A target Young's modulus among crystals that contain arsenic

A Young's modulus of 62 GPa, within 2 GPa, is wanted from one of 11 crystals that contain arsenic. Calculations with PET-OMat-S+D3(BJ) in UPET test the candidates one after another. The formation energy of every candidate is known from earlier calculations. The table lists them.

| candidate | structure | formation energy (eV/atom) |
|---|---|---|
| Al4AsP3 | P-4m2 | −0.53 |
| Ga2AsP | P3m1 | −0.34 |
| AlGaInAs3 | Pm | −0.27 |
| Ga4Sb2AsP | P-4m2 | −0.17 |
| MgGeSbAs | I2_12_12_1 | −0.08 |
| Ag2BiAsS4 | C2/m | −0.23 |
| In2BAs2P | I-4m2 | 0.12 |
| Al2AsP | Pmn2_1 | −0.49 |
| Al4As3P | P-43m | −0.45 |
| Al2GaAsP2 | I-4m2 | −0.46 |
| Al3SbAs2 | C222 | −0.27 |

Earlier results for crystals that contain arsenic link the two properties: a higher formation energy usually means a lower Young's modulus. We use this to choose. The first calculation, for Al4AsP3, gives a Young's modulus of 113 GPa. We need to come down, so we choose MgGeSbAs, whose formation energy is higher, at −0.08 eV/atom. This gives 51 GPa. The last two results, joined by a straight line, point to a formation energy of about −0.16 eV/atom. Nearest among the remaining crystals is Ga4Sb2AsP, with −0.17 eV/atom. Its result is 88 GPa. The search ends without a match. By the results so far and the search rule, the wanted crystal should have a formation energy between −0.17 eV/atom and −0.08 eV/atom. No untried candidate lies in that range. The closest result was MgGeSbAs's, at 51 GPa.